### Search of films that contain aluminium for a set value of ionisation energy

Which of 10 films that contain aluminium has an ionisation energy of 6.79 eV, within 0.03 eV? To answer this, the ionisation energy is calculated for one candidate at a time with LDA in CP2K 2026.2. The structures used had previously been relaxed with PBEsol.

Earlier calculations provide the band gap of every candidate, as listed in the following table.

| candidate | crystal structure | film | band gap (eV) |
|---|---|---|---|
| AlIn2N3(100) | Cmc2_1 | 15.3 Å | 0.9 |
| Al2GaAs3(100) | I-4m2 | 6.0 Å | 0.2 |
| Al2Ga2P3Cl3(100) | – | 10 Å, P at the surface | 1.2 |
| AlGaPN(11-20) | P3m1 | 3.5 Å | 2.4 |
| Al2Ga2AsP2Cl3(100) | – | 10 Å, As at the surface | 1.2 |
| Al7As5P2(110) | – | 14 Å, P at the surface | 0.8 |
| ScAlO3(100) | C2/m | 18.5 Å | 4.1 |
| AlB3As2P2(010) | Cm | 3.4 Å | 1.3 |
| AlGa2InSb4(11-20) | P3m1 | 6.6 Å | 0.5 |
| AlIn2As3(100) | Imm2 | 6.3 Å | 0.4 |

Among films that contain aluminium, a larger band gap has mostly gone with a higher ionisation energy in earlier results, and the choice of candidates is guided by this.

The first calculation, for AlIn2N3(100), yields 5.61 eV.

Too low, so the search moves to a larger band gap. AlGaPN(11-20), at 2.4 eV, yields 5.85 eV.

The value is too low. A crystal with a larger band gap is taken next, ScAlO3(100) (4.1 eV), and gives 6.78 eV.

This is the crystal sought, as its value is close enough to 6.79 eV.